The following question is considered: which of 15 crystals that contain magnesium has a maximum zone-centre phonon frequency without LO shift of 569 cm⁻¹, within 10 cm⁻¹? The maximum zone-centre phonon frequency without LO shift is obtained with SevenNet-0 in SevenNet 0.13.0, one candidate after another.

Values of the bulk modulus are available from earlier calculations for all candidates and are summarised in the following table.

| candidate | bulk modulus (GPa) |
|---|---|
| MgZnCd2Se4 (R3m) | 47.0 |
| SrYbMg4Bi4 (C2/m) | 29.0 |
| Mg4TeSe3 (P3m1) | 41.0 |
| Mg2GaIn3O8 (R-3m) | 135.4 |
| Mg2Ti3GaO8 (R-3m) | 153.7 |
| MgHfO3 (R-3) | 145.8 |
| Mg2TaN3 (C2/m) | 179.2 |
| MgZnCd2O4 (R3m) | 101.7 |
| Mg3Zn2O5 (C2/m) | 155.6 |
| Mg2V2O7 (C2/m) | 96.0 |
| Mg3HgS4 (Cm) | 52.4 |
| Ba2MgS3 (P-6) | 30.9 |
| Mg3Se2S (I-4m2) | 48.3 |
| MgCd2CoO4 (P3m1) | 96.7 |
| Mg3Zn3Cd2O8 (Cm) | 111.0 |

In earlier results for crystals that contain magnesium, the maximum zone-centre phonon frequency without LO shift mostly rises with the bulk modulus, a higher bulk modulus going with a higher maximum zone-centre phonon frequency without LO shift. This trend guides the selection.

The calculation is first performed for Mg3HgS4, yielding a maximum zone-centre phonon frequency without LO shift of 314 cm⁻¹. This result is too low, so a crystal with a higher bulk modulus is taken next: Mg3Zn3Cd2O8, with a bulk modulus of 111.0 GPa. It gives 573 cm⁻¹. With this, the crystal that was sought has been found.